We look for the strain along [0001] under uniaxial stress at which the Fermi velocity of MoN (NiAs type) equals 6.98 ×10⁵ m/s, allowing a tolerance of 0.01 ×10⁵ m/s. The answer comes from calculations with PBEsol in FLEUR MaX-R8.1. The data set covers the settings 0, +0.75, +1.5 and +2.25 % and no others.

The first run, at 0 %, gives 7.11 ×10⁵ m/s.

The search began at one boundary of the settings, where the value proved too high. Moving to the only side left, it tries +0.75 % and finds 7.06 ×10⁵ m/s.

From the last two runs, a linear estimate places the target at roughly +1.95 %. The next run is at +2.25 %, the closest available setting, and yields 6.88 ×10⁵ m/s.

A linear estimate from the last two results puts the target near +1.42 %. We run the closest available setting, +1.5 %, and obtain 6.98 ×10⁵ m/s.

That result is close enough to the target of 6.98 ×10⁵ m/s, and no further runs are needed.